Setting the pressure for a target Fermi velocity in AlIr (CsCl type)

For AlIr (CsCl type), the goal is a Fermi velocity of 5.049 ×10⁵ m/s, with a tolerance of 0.010 ×10⁵ m/s. The setting to vary is the pressure, and each run is an r2SCAN calculation in GPAW. The available runs cover 0, 1.5, 3 and 6 GPa and nothing in between.

At 0 GPa, the first calculation yields 5.012 ×10⁵ m/s. With the first run at an extreme setting already falling short, the search can move in one direction only. It continues with 1.5 GPa and obtains 5.070 ×10⁵ m/s. The search ends without a match. The target, 5.049 ×10⁵ m/s, falls between the results for 0 GPa and 1.5 GPa, two adjacent settings, yet both miss it by more than the tolerance. The nearest result is 5.070 ×10⁵ m/s, from 1.5 GPa. Drawing a straight line between the two results puts the target at roughly 1.0 GPa.